We look for the share of Si replaced by Pb at which LaZn3Si2 (P6/mmm) has a lattice parameter c of 4.28 Å, within 0.04 Å, using PBEsol calculations in VASP. Calculations are available only at the following settings: 0, 25, 50, 75 and 100 %.

At 50 %, the result is 4.41 Å. The result exceeds the target. A second run at 0 %, needed to find the direction, yields 4.02 Å. From the last two runs, a linear estimate gives about 33 %. The closest available setting, 25 %, yields 4.21 Å. Between the neighbouring settings 25 % and 50 % the result passes the target value of 4.28 Å, but neither lies within the tolerance. The best available setting is 25 %, which gives 4.21 Å. Interpolating linearly puts the target at about 34 %.

For reference, the runs are repeated below in the sequence in which they were performed.

| share replaced (%) | c (Å) |
|---|---|
| 50 | 4.41 |
| 0 | 4.02 |
| 25 | 4.21 |